Finding the biaxial strain in the (001) plane that gives HfTiW2O8 (Cmm2) the wanted volume per atom

Using PBE in VASP, we look for the biaxial strain in the (001) plane at which HfTiW2O8 (Cmm2) reaches a volume per atom of 11.736 Å³, allowing 0.020 Å³ either way. The available settings are -1.5, -0.75, 0, +0.75 and +1.5 %, and no others can be run.

Our first run is at 0 %, with a result of 11.658 Å³. So far the result is too low. The physics helps here: stretching a crystal usually gives it more volume. Following that, we go to +0.75 %, which gives 11.741 Å³. The target of 11.736 Å³ is met within the tolerance, and the search ends here. Interpolating between the runs, we would expect exactly 11.736 Å³ at about +0.705 %.